Among 9 crystals of space group Amm2, one is wanted with a maximum zone-centre phonon frequency without LO shift of 450 cm⁻¹, give or take 30 cm⁻¹. The maximum zone-centre phonon frequency without LO shift comes from PET-OMat-S calculations in UPET, run for one candidate at a time.

From earlier calculations, the candidates have the following values of mean nearest-neighbour distance.

| candidate | mean nearest-neighbour distance (Å) |
|---|---|
| KHf2AsO6 | 2.0601 |
| NbCo4Ir2W | 2.5802 |
| Zr2CoAg | 2.6502 |
| CuRuBC | 1.8854 |
| La2PtSi6 | 2.5404 |
| Fe3Ni5Pt8 | 2.6221 |
| Ta2Co4Si3Ge | 2.3329 |
| YbScSb4 | 3.1165 |
| ZrFe2WO8 | 1.8750 |

Among crystals of space group Amm2, a larger mean nearest-neighbour distance has mostly gone with a lower maximum zone-centre phonon frequency without LO shift in earlier results. That is a useful guide for picking the next candidate.

1. The first crystal calculated is CuRuBC. Its maximum zone-centre phonon frequency without LO shift is 835 cm⁻¹.
2. Too high. Moving to a larger mean nearest-neighbour distance, the next choice is La2PtSi6 (2.5404 Å), which yields 441 cm⁻¹.

This crystal is within the tolerance, and the search is complete.